**Selecting from crystals that contain niobium by entropy at 298 K**

Search over 11 crystals that contain niobium for an entropy at 298 K of 18.3 J/(K·mol of atoms), within 0.8 J/(K·mol of atoms). One PBEsol calculation per candidate, run in VASP 6.6.1. The mean atomic mass is already known for every candidate:

| candidate | structure | mean atomic mass (u) |
|---|---|---|
| NbW2 | I4/mmm | 154 |
| TiNb3C4 | Pm-3m | 47 |
| YNbO4 | C2/c | 41 |
| LiNbO2 | P6_3/mmc | 33 |
| NbMo | Cmmm | 94 |
| TiNbRu6 | P4/mmm | 93 |
| NbVN2 | P-6m2 | 43 |
| NbAl | I4_1/amd | 60 |
| NbAlCu2 | Heusler | 62 |
| TaNbW2 | Pmmm | 160 |
| TaNbW2 | P4/mmm | 160 |

The choice of candidates follows a trend seen earlier for crystals that contain niobium. Those with a higher mean atomic mass mostly have a higher entropy at 298 K.

First candidate: TaNbW2 (P4/mmm), entropy at 298 K 33.1 J/(K·mol of atoms).

The result is too high. Moving to a lower mean atomic mass, NbAlCu2 at 62 u gives 33.8 J/(K·mol of atoms).

NbAlCu2 went the wrong way despite its mean atomic mass, so the mean atomic mass alone does not decide. Continuing. To bring the value down, LiNbO2 is chosen for its lower mean atomic mass (33 u). Result: 14.5 J/(K·mol of atoms).

From the last two results on a straight line, the target lies at about 39 u in mean atomic mass. The run on YNbO4 (41 u) gives 18.5 J/(K·mol of atoms).

That is within the tolerance around the target of 18.3 J/(K·mol of atoms), so this crystal is the answer. The search took four runs.